Calculations with r2SCAN in the unnamed plane-wave code are made for one candidate at a time, to find which of 15 crystals that contain silicon has a minimum direct gap of 1.5 eV within 0.2 eV.

Earlier calculations give the following values of the volume per atom for the candidates.

<table>
<tr><th>candidate</th><th>structure</th><th>volume per atom (Å³)</th></tr>
<tr><td>Ge2SiN4</td><td>Pm</td><td>11.65</td></tr>
<tr><td>MgSiN2</td><td>P3m1</td><td>10.81</td></tr>
<tr><td>Al2SiO5</td><td>Cmcm</td><td>9.20</td></tr>
<tr><td>Al4SiSnO10</td><td>Amm2</td><td>10.06</td></tr>
<tr><td>SiO2</td><td>rutile</td><td>7.79</td></tr>
<tr><td>ZnAu2SiSe4</td><td>I-4</td><td>23.75</td></tr>
<tr><td>SiSnN2O</td><td>Cc</td><td>14.88</td></tr>
<tr><td>Si7GeC8</td><td>R3m</td><td>10.53</td></tr>
<tr><td>ZrSiGeN4</td><td>Cm</td><td>11.06</td></tr>
<tr><td>Cd2SiSnO6</td><td>R3</td><td>11.62</td></tr>
<tr><td>ZnAg2SiS4</td><td>Pmn2_1</td><td>20.77</td></tr>
<tr><td>HfSiGe2O8</td><td>C2/m</td><td>9.65</td></tr>
<tr><td>Si7Sn</td><td>Pmm2</td><td>21.71</td></tr>
<tr><td>Si3As3N</td><td>P6_3/m</td><td>20.29</td></tr>
<tr><td>Zn2SiO4</td><td>spinel</td><td>9.64</td></tr>
</table>

For crystals that contain silicon, a larger volume per atom has mostly been found together with a smaller minimum direct gap. The next candidate is chosen on this basis.

1. A minimum direct gap of 2.4 eV is obtained for the first candidate, Cd2SiSnO6.
2. The value lies above the target. The next candidate, SiSnN2O, has a larger volume per atom (14.88 Å³) and yields 2.9 eV.
3. The value obtained for SiSnN2O does not follow the expected tendency and moves away from the target. The volume per atom alone is thus not decisive, and the search proceeds. As the value is too high, Si3As3N is calculated next, its volume per atom being larger at 20.29 Å³. The result is 1.5 eV.

This crystal matches the target of 1.5 eV, and the search is stopped.